We want to find the biaxial strain in the (10-10) plane at which the band gap of Ga3AlN4 (P3m1) comes to 2.397 eV, to within 0.020 eV, using PBEsol calculations in VASP 6.6.1. The available settings are -2.4, -1.2, 0, +1.2 and +2.4 %, and any answer must come from this list.

The search begins at 0 %, with a result of 2.308 eV. The value is below the target. With only one point we cannot yet see the direction, so the next run was at +2.4 %, giving 1.887 eV.

The direction was wrong. On the other side, at -1.2 %, the result is 2.385 eV. The target is met at -1.2 % with 2.385 eV. In total the search needed three runs.

For reference, all of these runs are collected in the following table in the order they were carried out.

```
strain (%)  band gap (eV)
0                   2.308
2.4                 1.887
-1.2                2.385
```